From 9 bismuth-doped crystals that contain sulfur, a crystal is to be identified whose substitution energy is 0.71 eV, within 0.09 eV. The substitution energy is obtained one candidate at a time from PET-MAD-S 1.6+D3(BJ) calculations in UPET 0.3.1. The change in volume per atom of each candidate is known from earlier calculations and is listed below.

| candidate | crystal structure | defect | change in volume (%) |
|---|---|---|---|
| Sn4Se5S3 | Cm | Bi-doped, cell of 24 atoms | 0.9 |
| Sn3Se4S2 | P3m1 | Bi-doped, cell of 36 atoms | 0.6 |
| MoTeS | P-3m1 | Bi-doped, cell of 24 atoms | 0.2 |
| ZrHfSeS3 | P3m1 | Bi-doped, cell of 24 atoms | 0.7 |
| Zr2HfSe4S2 | P3m1 | Bi-doped, cell of 36 atoms | 0.8 |
| Mo4Te3Se2S3 | Cm | Bi-doped, cell of 24 atoms | 0.0 |
| Mo2TeSe2S | P3m1 | Bi-doped, +1.6% biaxial strain in the (0001) plane, cell of 24 atoms | 0.6 |
| WMoTeS3 | P3m1 | Bi-doped, cell of 24 atoms | 0.7 |
| WMoS4 | P-6m2 | Bi-doped, cell of 24 atoms | 5.4 |

The choice is guided by earlier results for bismuth-doped crystals that contain sulfur: where the change in volume per atom is larger, the substitution energy is mostly higher as well. For Bi-doped Sn4Se5S3, the first candidate, the calculation gives 1.11 eV. To lower the result, the search moves to a smaller change in volume per atom: Bi-doped Sn3Se4S2, with 0.6 %, gives 1.12 eV. The result for Bi-doped Sn3Se4S2 moved away from the target, contrary to the rule of thumb. The change in volume per atom is therefore not all that determines the result. The search continues. Since the value is too high, a candidate with a smaller change in volume per atom is chosen, namely Bi-doped MoTeS (0.2 %). The calculation gives 0.78 eV. This lies within the tolerance, and the crystal is accordingly the one sought.